We want the biaxial strain in the (100) plane that brings the density of TiO2 (P4_2/mnm) to 4.21 g/cm³, to within 0.01 g/cm³. Calculations with r2SCAN in the unnamed plane-wave code are used to find it. Calculations are available only at the following settings: -3, -1.5, 0, +1.5 and +3 %.

The search begins with a run at 0 %, which gives 4.25 g/cm³. The current value is too high. Since stretching a crystal usually lowers its density, the next setting has to lie on the side that corrects this, which is +3 %. It gives 4.15 g/cm³. Fitting a straight line to the last two runs places the target at about +1.2 %. We take +1.5 %, the nearest available setting, which yields 4.20 g/cm³. The result is within the tolerance, which ends the search.

The following table gives each run from the steps above, in the order in which they were made.

| strain (%) | density (g/cm³) |
|---|---|
| 0 | 4.25 |
| 3 | 4.15 |
| 1.5 | 4.20 |